# Screening crystals of space group P4/nmm by mean nearest-neighbour distance

Calculations with PBE+D4 in CP2K 2026.2, made for one candidate at a time, are to find which of 8 crystals of space group P4/nmm has a mean nearest-neighbour distance of 2.71 Å, within 0.01 Å. The following table gives the known mean atomic mass of every candidate.

```
candidate  mean atomic mass (u)
SrZnNF                       47
NaBiTeO                      94
SrZnSbF                      73
SrZnAsF                      62
MgAuBi                      143
SrZnPF                       51
Sb2S2O                       65
Sb2Te2O                     103
```

Among crystals of space group P4/nmm, a higher mean atomic mass has mostly gone together with a larger mean nearest-neighbour distance in earlier results, and the choice of candidates follows this trend.

The calculation for the first candidate, SrZnPF, yields 2.48 Å.

The result is too low. The next candidate therefore has a higher mean atomic mass: NaBiTeO, at 94 u, which gives 2.71 Å.

The result agrees with 2.71 Å within the tolerance, which identifies this crystal as the one sought.